# Effect of share of N replaced by C on the lattice parameter a of Nb4N5 (I4/m), with a target value in view

I search for the share of N replaced by C that brings the lattice parameter a of Nb4N5 (I4/m) to 6.943 Å ± 0.004 Å, calculating with PBEsol in VASP 6.6.1. The settings I can compute are limited to 0, 20, 60, 80 and 100 %.

My first run is at 80 %. It gives 6.967 Å. The value is above the target. To find the direction, I run a second point at 20 %, which gives 6.945 Å. This result lies within the tolerance of the target, and I stop after two runs.